Among 11 crystals with the rock-salt structure, we search for one with a shear modulus of 42.4 GPa within 7.0 GPa, calculating each candidate separately with r2SCAN+rVV10 in VASP.

The mean nearest-neighbour distance of each candidate is known from earlier calculations and is listed in the table below.

| candidate | mean nearest-neighbour distance (Å) |
|---|---|
| TiAs | 2.583 |
| NbC | 2.251 |
| NaF | 2.275 |
| YBi | 3.148 |
| ZnO | 2.132 |
| CdO | 2.354 |
| TiN | 2.116 |
| HfN | 2.252 |
| ZrN | 2.290 |
| ZrAs | 2.724 |
| EuTe | 3.247 |

For crystals with the rock-salt structure, earlier results show that a larger mean nearest-neighbour distance mostly goes with a lower shear modulus, and the choice of candidates followed this trend.

The first calculation, for ZrN, gives 158.7 GPa. The value lies above the target. The next candidate, YBi, has a larger mean nearest-neighbour distance of 3.148 Å and gives 37.2 GPa. This crystal is therefore the one the search was looking for.